Exercise: at which biaxial strain in the (0001) plane does the density of Hf4Al3 (P6/mmm) reach 9.480 g/cm³, within 0.030 g/cm³? Calculations with PET-OMat-S in UPET answer this. Runs are possible only at 0, +1.5, +3 and +4.5 %.

Run 1, at 0 %, gives 9.836 g/cm³. Because stretching a crystal usually lowers its density, a result that is too high calls for +1.5 % next. It gives 9.669 g/cm³. The last two runs, joined by a straight line, meet the target at about +3.2 %. At +3 %, the nearest setting, the result is 9.475 g/cm³. This matches 9.480 g/cm³ within the tolerance, which ends the search.